Selecting one of the crystals that contain gallium by its band gap

We want a crystal among 11 crystals that contain gallium whose band gap is 1.10 eV to within 0.07 eV. Each candidate is calculated separately with AM05 in Quantum ESPRESSO 7.5. All structures were taken from an earlier relaxation with PBEsol.

Known values of mean atomic mass for all candidates:

| candidate | structure | mean atomic mass (u) |
|---|---|---|
| Ga2SbAs | P-4m2 | 84.03 |
| CrGaCo2 | Heusler | 59.90 |
| Ga5As2P3 | R3m | 59.14 |
| Ga2InN3 | P-3m1 | 49.38 |
| ZnGa2O4 | spinel | 38.40 |
| GaFe3 | P6_3/mmc | 59.31 |
| Al2GaSb3 | Imm2 | 81.49 |
| Sc2GaIn2N5 | R3m | 45.93 |
| GaInSbN | Pmm2 | 80.08 |
| Al2Ga2InAs5 | R3m | 68.28 |
| Al2GaInN4 | P2/m | 36.82 |

In earlier results on crystals that contain gallium, the band gap was mostly smaller for those with a higher mean atomic mass. This trend guides the choice.

We begin with Sc2GaIn2N5. Its band gap comes out as 1.67 eV.

The result lies above the target. A crystal with a higher mean atomic mass comes next, Ga5As2P3 (59.14 u), and gives 1.09 eV.

With this result, the crystal fits the target of 1.10 eV, and no further candidates are needed. The search took two runs.